**Pressure needed for a chosen volume per atom in Ta2O5 (C2/c)**

The aim here is to find the pressure at which Ta2O5 (C2/c) has a volume per atom of 11.1 Å³, give or take 0.1 Å³. Each run uses r2SCAN+rVV10+SOC in the unnamed code. For this, the options are 0, 3, 6 and 9 GPa, with nothing outside that list.

First up is 6 GPa, giving 11.3 Å³.

9 GPa comes next, because the value is too high and pressure lowers the volume per atom. This run gives 11.1 Å³.

This result is within tolerance, and the search is done.